The target is a surface energy of 1.2 J/m², with a tolerance of 0.1 J/m². There are 10 films with (110) faces to choose from. Each surface energy comes from an LDA calculation in SIESTA. The following values of the mean nearest-neighbour distance were calculated earlier. There is one per candidate.

```
candidate     crystal structure    film  mean nearest-neighbour distance (Å)
MnPtSb(110)        half-Heusler  11.0 Å                                 2.59
Sn(110)                     fcc   3.4 Å                                 3.12
Cu(110)                     fcc   3.8 Å                                 2.40
Fe2PdPt(110)               Pmmm   6.5 Å                                 2.57
Li2InPd(110)              F-43m   6.7 Å                                 2.62
CaTe(110)             rock salt   6.7 Å                                 3.06
ScInN2(110)              P4/mmm   9.2 Å                                 2.20
CdS(110)              rock salt   5.7 Å                                 2.63
InAs(110)           zinc blende   6.6 Å                                 2.62
ZnTe(110)           zinc blende   8.7 Å                                 2.59
```

Among films with (110) faces, a larger mean nearest-neighbour distance usually goes with a lower surface energy. The search uses this to pick the next candidate. For Cu(110), the first candidate, the surface energy is 2.5 J/m². The value exceeds the target. The search moves to a larger mean nearest-neighbour distance. CaTe(110) has 3.06 Å and gives 0.9 J/m². This is too low. So a crystal with a smaller mean nearest-neighbour distance is next: CdS(110), with 2.63 Å. It gives 1.0 J/m². The value is too low. The next crystal, MnPtSb(110), has a smaller mean nearest-neighbour distance of 2.59 Å. The result is 1.4 J/m². The result is above the target. The next candidate should have a larger mean nearest-neighbour distance. That is Li2InPd(110), at 2.62 Å, which gives 1.2 J/m². The search is complete after five runs. This crystal meets the target.